## Mean nearest-neighbour distance of Nb2Se3S (single layer) as a function of biaxial strain in its plane

The task is to find the biaxial strain in its plane at which Nb2Se3S (single layer) has a mean nearest-neighbour distance of 2.5449 Å, within 0.0009 Å. The runs use PBE in GPAW 26.7.0. Only the following settings are available: 0, +0.75, +1.5 and +2.25 %.

A first calculation at 0 % yields 2.5390 Å. Because stretching a crystal usually moves its atoms apart and the current value is too low, the next setting to try is +1.5 %. This yields 2.5502 Å.

From the last two runs, a straight line puts the target at about +0.79 %. At +0.75 % the value is 2.5445 Å. The result is close enough to the target 2.5449 Å. No further run is needed.

The runs described so far are listed below in order.

| strain (%) | mean nearest-neighbour distance (Å) |
|---|---|
| 0 | 2.5390 |
| 1.5 | 2.5502 |
| 0.75 | 2.5445 |